### Searching among films with (10-10) faces for a given surface energy

This section seeks, among 14 films with (10-10) faces, a crystal whose surface energy equals 1.818 J/m² to within 0.050 J/m², with each candidate calculated in turn using EAM as implemented in LAMMPS.

As a starting point, the table below collects the mean nearest-neighbour distance of each candidate, as obtained in earlier calculations.

```
candidate           crystal structure    film  mean nearest-neighbour distance (Å)
Al(10-10)                         hcp  19.7 Å                                 2.81
Ti(10-10)                         hcp   5.1 Å                                 2.87
Ag2Au7(10-10)                   P-31m   8.6 Å                                 2.75
Al2Cu(10-10)                CdI2 type   4.9 Å                                 2.49
NiPd(10-10)                      R-3m   3.9 Å                                 2.49
Fe3Co3NiPd2(10-10)               P31m  11.5 Å                                 2.49
FeNi(10-10)                      R-3m   4.3 Å                                 2.41
TaW6(10-10)                       R-3   6.8 Å                                 2.70
Al2Co(10-10)                    P-3m1   4.8 Å                                 2.49
NiAu(10-10)                      R-3m   4.9 Å                                 2.52
Al3Cu(10-10)                    P-3m1   4.8 Å                                 2.57
ZrAl2(10-10)                 P6_3/mmc   9.2 Å                                 2.78
Mg5Pb(10-10)                    P-62m  14.5 Å                                 3.19
AgAu(10-10)                      R-3m   5.9 Å                                 2.75
```

Previous results for films with (10-10) faces suggest an opposing trend: where the mean nearest-neighbour distance is larger, the surface energy is mostly lower, and the search draws on this.

The first candidate is Al(10-10), and its surface energy is calculated to be 0.899 J/m². The result is too low, so a candidate with a smaller mean nearest-neighbour distance is needed, and Al2Cu(10-10), at 2.49 Å, gives 1.240 J/m². With the value too low, the next choice is FeNi(10-10), which has a smaller mean nearest-neighbour distance of 2.41 Å and gives 1.786 J/m². This is accordingly the crystal that the search set out to find.